The task is to find the pressure at which the volume per atom of TaNbN2 (P2/m) reaches 10.31 Å³, within 0.02 Å³. Calculations with LDA in VASP answer it. Only 0, 3, 6 and 12 GPa can be used. Other settings are not available for runs.

The first run is at 3 GPa. It gives 10.28 Å³. So far the result is too low. Since pressure lowers the volume per atom, the search moves to 0 GPa. That run gives 10.36 Å³. No setting meets the target. Its value, 10.31 Å³, falls between the results for 0 GPa and 3 GPa. These two settings are neighbours. Both miss by more than the tolerance. 3 GPa comes closest, with 10.28 Å³. Linear interpolation puts the target at about 1.9 GPa.